## The Young's modulus of crystals of 5 elements and the search for a target value

This part of the report searches 15 crystals of 5 elements for one with a Young's modulus of 45.73 GPa, within 10.00 GPa, and the Young's modulus of each candidate is calculated in turn with PET-OMat-S in UPET. The table below gives the mean nearest-neighbour distance for each candidate, taken from earlier calculations.

```
candidate,structure,mean nearest-neighbour distance (Å)
HfTiNbVN4,P2/m,2.1772
Al4In4Bi4AsP3,Imm2,2.5807
ZrHfNbNiSi4,P1,2.4807
ZnAgAuGeTe4,P2,2.7020
KNbCdWO6,F-43m,2.1812
CoNiIrRuSi8,Pmm2,2.3662
Zr2HfTaNb2N6,P3m1,2.2294
Cu4Hg2GeSnS8,Amm2,2.3524
Ca2MgZnI2N2,Cmm2,2.3051
HfMn3Fe3SiGe5,P2,2.5099
Al3GaIn4As4P4,P1,2.4707
RbKLiInCl6,F-43m,2.7658
Ca2Mg2As2IBr,Pmm2,2.7328
ZrHf4TiSi2O16,P-4m2,1.8216
Si3Ge2Sn2PbC4,P1,2.0709
```

Earlier results for crystals of 5 elements show that those with a larger mean nearest-neighbour distance mostly have a lower Young's modulus, and this trend was used to guide the choice of candidates.

The first calculation was done for Al3GaIn4As4P4, and the result is 87.54 GPa. Because the last result is too high, Al4In4Bi4AsP3 was taken next, as its mean nearest-neighbour distance of 2.5807 Å is larger, and the calculation gives 50.59 GPa. This meets the target of 45.73 GPa within the tolerance, so the search ends with this crystal after two runs.